Search among 10 crystals of space group P-6m2 for a volume per atom of 20.466 Å³ (tolerance 0.400 Å³). Each candidate run separately, vdW-DF-cx in SIESTA 5.4.2.

Mean atomic mass of each candidate, already known:

```
candidate    mean atomic mass (u)
Mg7Al                       24.64
HfCo6Si2Ge4                 67.60
InAu2Sb                    157.63
NbWSe2S2                    83.13
AlPN2                       21.49
ZnSnN2                      53.03
InCo2Sb                     88.61
BSbN2                       40.15
GaBSbN                      54.08
ZnCoO2                      39.08
```

Guide for the search: in earlier results for crystals of space group P-6m2, volume per atom mostly rises with mean atomic mass, a higher mean atomic mass going with a larger volume per atom. The first candidate, ZnSnN2, gives 15.000 Å³. Below target, so higher mean atomic mass next: InCo2Sb, mean atomic mass 88.61 u, gives 16.962 Å³. Linear estimate puts the mean atomic mass at about 152.15 u, so InAu2Sb (157.63 u) is next. It gives 22.881 Å³. Result of the search: none. The target was 20.466 Å³, and the results together with the guiding rule narrowed the mean atomic mass of the wanted crystal to the range 88.61 u to 157.63 u. The untried candidates all lie outside it. Of the three runs made, the one for InAu2Sb came nearest, with 22.881 Å³.